Runs with MACE-MPA-0 in MACE are used to find the biaxial strain in the (0001) plane at which In2TeC (R3m) reaches a mean nearest-neighbour distance of 2.3557 Å. A deviation of up to 0.0010 Å is accepted. Calculations can be done for -2, -1, 0, +1 and +2 % and for no other setting.

At 0 %, the first run yields 2.3695 Å.

The value so far is too high. We know that stretching a crystal usually moves its atoms apart. This points to −2 % as the next setting. It gives 2.3563 Å. This is within the tolerance of the target, 2.3557 Å. The search ends here, after two runs.